**Finding the biaxial strain in the (001) plane at which WO2 (rutile) reaches the wanted density**

At what biaxial strain in the (001) plane does WO2 (rutile) reach a density of 10.720 g/cm³, to within 0.020 g/cm³? I run PBE calculations in SIESTA 5.4.2 to answer that. Keep in mind that the setup allows -0.8, 0, +0.8 and +1.6 % and nothing else.

I start at +1.6 % and get 10.366 g/cm³. At this point the result is too low, and stretching a crystal usually lowers its density. That points to 0 %, and the run there gives 10.606 g/cm³.

The linear estimate from the last two runs puts the target at about −0.76 %. At −0.8 %, the closest setting I can use, the value is 10.716 g/cm³. That is within the tolerance, and the search stops here.